**Selecting from crystals that contain indium by band gap**

Calculations with HSE06@PBE in GPAW, done for one candidate at a time, are used to find which of 14 crystals that contain indium has a band gap of 0.466 eV, within 0.050 eV. All calculations use structures relaxed beforehand with PBE+D3(BJ).

Below, each candidate appears with its known mean atomic mass.

```
candidate      structure  mean atomic mass (u)
In8Te3Se3S2           Pm                 100.1
InAuCl4             C2/m                  75.6
AlInAg2Cl8           P-1                  53.4
Al4In4Se5S3           Pm                  66.1
InTe               P-6m2                 121.2
LiInPCl              R3m                  47.0
In2Sb2Te3Se3          Cm                 109.3
In2S3              P-3m1                  65.2
GaIn5Se5S           P3m1                  89.2
AlGa2In3Se4S2         Cm                  74.2
GaInSeS           P6_3mc                  73.9
In2SeS              P2/m                  85.2
AlGaIn2Se6            Cm                  80.0
InBiSe3              R3m                 112.1
```

For crystals that contain indium, earlier results point to a trend: a higher mean atomic mass mostly comes with a smaller band gap. The choice of candidates follows it. First comes In8Te3Se3S2, whose band gap comes out as 0.830 eV. This is too high, so a crystal with a higher mean atomic mass comes next: In2Sb2Te3Se3, whose mean atomic mass is 109.3 u. It gives 0.476 eV. The target of 0.466 eV is met within the tolerance by this crystal, and no further candidates are needed.